### A search of crystals of four elements for a given density

Calculations with PET-OMat-S in UPET are used to search 10 crystals of four elements for one with a density of 5.547 g/cm³, within 0.300 g/cm³. Only one candidate is calculated at a time.

Below, each candidate is listed together with its known mean atomic mass.

```
candidate            mean atomic mass (u)
LiInB2C2 (P-3m1)                       28
HfV2SiC2 (P3m1)                        55
ZnCdCo2O4 (Cm)                         45
NiCu4Ag2Pt (P4/mmm)                    90
Ta2W3MoN6 (P3m1)                       91
GaCoAgAu (P4mm)                       108
La2ZnSiO6 (P4/mmm)                     47
TiNiPt2Si4 (Pm)                        76
MgCu2SnSe4 (I-42m)                     73
LiAlAgAu (F-43m)                       85
```

The selection is guided by earlier results for crystals of four elements, in which a higher mean atomic mass mostly accompanies a higher density.

LiAlAgAu is calculated first. The result is 8.671 g/cm³.

A value above the target calls for a crystal with a lower mean atomic mass. The choice falls on HfV2SiC2 (55 u), which yields 7.620 g/cm³.

This is too high, so a crystal with a lower mean atomic mass is taken next: LiInB2C2, whose mean atomic mass is 28 u. It gives 4.579 g/cm³.

A straight line through the last two results puts the target at a mean atomic mass of about 37 u. Of the remaining candidates, ZnCdCo2O4 comes nearest (45 u), and it gives 5.565 g/cm³.

This crystal meets the target within the tolerance, and no further candidates are examined after four runs.